The aim is to find a crystal among 8 crystals of two elements whose density is 8.8 g/cm³, accurate to 0.3 g/cm³. Candidates are run one at a time with EAM in LAMMPS 22 Jul 2025.

Below, each candidate is listed with its known mean atomic mass.

| candidate | structure | mean atomic mass (u) |
|---|---|---|
| AgPt | R-3m | 151.48 |
| CoPd3 | P4/mmm | 94.55 |
| TiW3 | C2/m | 149.85 |
| Ag3Pd | P-6m2 | 107.51 |
| AuMo2 | P-3m1 | 129.62 |
| AlCu3 | P6_3/mmc | 54.41 |
| Ni2Mo | P6_3/mmc | 71.11 |
| AgPt | I4_1/amd | 151.48 |

For crystals of two elements, previous results suggest that the density is usually higher when the mean atomic mass is higher. This steers the search.

For AgPt (R-3m), the first candidate, the calculated density is 16.4 g/cm³. Too high, then, so we look for a lower mean atomic mass and pick Ni2Mo (71.11 u). The result is 9.2 g/cm³. The result is too high. Choosing a lower mean atomic mass, we take AlCu3, whose mean atomic mass is 54.41 u, and get 7.8 g/cm³. Outcome: no match. The mean atomic mass being sought should lie between 54.41 u and 71.11 u, judging by the results and the rule behind the search, yet no untried candidate has a mean atomic mass in that interval. The best we managed was 9.2 g/cm³, for Ni2Mo.